## Selection from crystals that contain gallium by maximum zone-centre phonon frequency without LO shift

The task is to find, among 8 crystals that contain gallium, a crystal with a maximum zone-centre phonon frequency without LO shift of 577.11 cm⁻¹, within 20.00 cm⁻¹. Candidates are calculated one at a time with PBE in the unnamed code.

The volume per atom of each candidate is known from earlier calculations and is listed below.

\begin{tabular}{lr}
\hline
candidate & volume per atom (Å³) \\
\hline
GaSbTeS2 (Imm2) & 32.31 \\
Al2GaSb3 (Imm2) & 30.10 \\
Ga2Te5 (I4/m) & 33.52 \\
Ga2S3 (Cc) & 22.86 \\
LaGaIn2O6 (R3) & 13.12 \\
Sc3AlGa2N6 (Cm) & 12.75 \\
CsGaF4 (I-4m2) & 21.83 \\
YAlGa4N6 (Cm) & 12.50 \\
\hline
\end{tabular}

The choice of candidates follows a trend seen in earlier results for crystals that contain gallium, where a larger volume per atom mostly goes with a lower maximum zone-centre phonon frequency without LO shift. First, Ga2S3 is calculated. Its maximum zone-centre phonon frequency without LO shift is 383.50 cm⁻¹. Since the value falls short of the target, a crystal with a smaller volume per atom is chosen next. This is Sc3AlGa2N6, at 12.75 Å³, which gives 723.30 cm⁻¹. With the result too high, the search turns to a larger volume per atom. CsGaF4, with 21.83 Å³, gives 588.54 cm⁻¹. The result agrees with the target of 577.11 cm⁻¹ within the tolerance. The search ends with this crystal.